### Tuning the maximum zone-centre vibration frequency of CdS (wurtzite) by share of S replaced by Te

At which share of S replaced by Te does the maximum zone-centre vibration frequency of CdS (wurtzite) come to 275.5 cm⁻¹, to within 4.0 cm⁻¹? Calculations with PBEsol in VASP are used to find out. Only the settings 0, 33.3, 50, 83.3 and 100 % can be run.

The first run, at 0 %, gives 300.2 cm⁻¹.
Starting from an end setting gave a result that is too high. The search therefore proceeds in the one direction left open, to 33.3 %, where the result is 283.4 cm⁻¹.
A linear estimate from the last two points puts the target near 49 %. The run at 50 %, the closest available setting, gives 274.6 cm⁻¹.
This meets the target of 275.5 cm⁻¹ within the tolerance, and the search stops here.